# GaIn5P6 (P3m1): setting the in-plane stress by biaxial strain in the (0001) plane

The task is to find the biaxial strain in the (0001) plane at which the in-plane stress of GaIn5P6 (P3m1) reaches 1.6 GPa, within 0.3 GPa. We answer this with PBEsol calculations in SIESTA 5.4.2. The settings we are able to run are -2, -1, +1 and +2 %, and no others.

Starting at +2 %, we obtain 2.6 GPa. We know that more stretching needs more tensile stress. With the current value too high, that points towards +1 %, and the run there gives 1.4 GPa. This is within the tolerance of the target, so the search stops here.